Screening films that contain aluminium for a given electron affinity

The aim is to find, among 11 films that contain aluminium, one with an electron affinity of 2.9 eV, to within 0.1 eV. Candidates are calculated one after another with r2SCAN+D4, using the unnamed code.

Earlier calculations give the following values of band gap for the candidates.

```
candidate        crystal structure    film  band gap (eV)
GaAlAs2(11-20)                P3m1  12.0 Å           1.53
GaAlP2(11-20)                 P3m1  11.7 Å           1.85
AlGaAsP(010)                    Cm   5.9 Å           0.68
AlGaIn2P4(010)                  Cm  10.0 Å           1.38
LaAlO3(11-20)                 R-3c  10.7 Å           4.26
Al2BN3(100)                 Cmc2_1   8.9 Å           3.21
Sr3Al2O6(101)               I4/mmm   3.7 Å           3.23
AlP(10-10)                wurtzite  16.7 Å           2.15
AlN(11-20)                wurtzite   4.7 Å           2.60
Al2Ga2SiO8(001)               C2/m  14.9 Å           2.42
Li3Al2GaO6(010)               C2/m  12.8 Å           4.16
```

For films that contain aluminium, earlier results suggest that band gap and electron affinity move in opposite directions: a larger band gap usually means a smaller electron affinity. This is how the candidates are chosen.

1. The search begins with Al2Ga2SiO8(001), whose electron affinity is 4.4 eV.
2. Above the target. Next is Li3Al2GaO6(010), with a band gap of 4.16 eV, which is larger. The calculation gives 2.1 eV.
3. A straight line through the last two results puts the target at a band gap of about 3.55 eV. Of the crystals left, Sr3Al2O6(101) comes nearest, at 3.23 eV, and gives 1.8 eV.
4. The calculation for Sr3Al2O6(101) moved away from the target. The band gap does not decide everything, and the search continues from here. Since the value lies below the target, we take AlN(11-20), whose band gap is smaller at 2.60 eV. Its result is 2.9 eV.

That matches the target 2.9 eV within the tolerance, and the search ends after four runs.